Among point defects in crystals that contain magnesium, one with the right substitution energy

To find which of 13 point defects in crystals that contain magnesium reaches a substitution energy of 6.1 eV, to within 0.4 eV, the candidates go through r2SCAN calculations in the unnamed code one at a time. Each candidate's change in volume per atom has been calculated before. The values are as follows.

| candidate | crystal structure | defect | change in volume (%) |
|---|---|---|---|
| MgCN2 | P6_3/mmc | Sb-doped, cell of 72 atoms | 2.95 |
| Mg4P2Se | P4/mmm | Cl-doped, cell of 28 atoms | −0.44 |
| MgCu2SiS4 | Pmn2_1 | Ga-doped, cell of 32 atoms | 1.13 |
| Mg5Zn2O7 | C2/m | Al-doped, cell of 42 atoms | 0.83 |
| MgO | rock salt | As-doped, cell of 54 atoms | 2.29 |
| Mg2CdSe3 | Cc | P-doped, cell of 36 atoms | −0.27 |
| Mg2SiSnO6 | R3 | B-doped, cell of 40 atoms | 1.30 |
| Mg2Si2AsP3 | C2 | Bi-doped, cell of 64 atoms | 1.01 |
| Mg2SiO4 | P-3m1 | Ga-doped, cell of 42 atoms | 1.16 |
| MgAl2O4 | Cmcm | P-doped, cell of 70 atoms | 3.01 |
| MgRh6As4 | P-6m2 | Fe-doped, cell of 33 atoms | −0.84 |
| MgTe | wurtzite | Mo-doped, cell of 48 atoms | −0.03 |
| Mg3TeS2 | P3m1 | Zn-doped, cell of 24 atoms | −1.23 |

A pattern from earlier results for point defects in crystals that contain magnesium helps here: those whose change in volume per atom is larger mostly have a substitution energy that is higher.

The first candidate is Bi-doped Mg2Si2AsP3, with a substitution energy of 1.5 eV. Since the result is too low, the search turns to P-doped MgAl2O4, whose change in volume per atom is larger at 3.01 %. Its result is 10.0 eV. A straight line through the last two results puts the target at a change in volume per atom of about 2.09 %. Of the crystals left, As-doped MgO comes nearest, at 2.29 %, and gives 9.0 eV. That is too high, so the next candidate should have a smaller change in volume per atom: Ga-doped Mg2SiO4, at 1.16 %. It gives 5.9 eV. That matches the target of 6.1 eV within the tolerance, so the search ends with this crystal.